We have 9 crystals of space group Im-3. We want one with a formation energy of -2.529 eV/atom, give or take 0.100 eV/atom. Each candidate is calculated separately with MACE-MPA-0 in MACE 0.3.16.

Earlier calculations already give the volume per atom for each candidate. The table shows them.

\begin{tabular}{lr}
\hline
candidate & volume per atom (Å³) \\
\hline
Ti4Zn3SnO12 & 10.777 \\
PrOs4P12 & 15.674 \\
Hf4Zn3SnO12 & 12.170 \\
CaOs4Sb12 & 24.321 \\
YOs4P12 & 15.549 \\
NbAl12 & 16.902 \\
CaCu3Pt4O12 & 11.037 \\
Al12W & 16.503 \\
Zr4Zn3SnO12 & 12.556 \\
\hline
\end{tabular}

Among crystals of space group Im-3, earlier results link the two properties. A larger volume per atom mostly comes with a higher formation energy. That guides the next choice.

We start with Al12W. The result is -0.084 eV/atom. Too high. We move to Ti4Zn3SnO12, whose volume per atom is smaller at 10.777 Å³. That gives -2.442 eV/atom. This meets -2.529 eV/atom within the tolerance. So the search has found its crystal.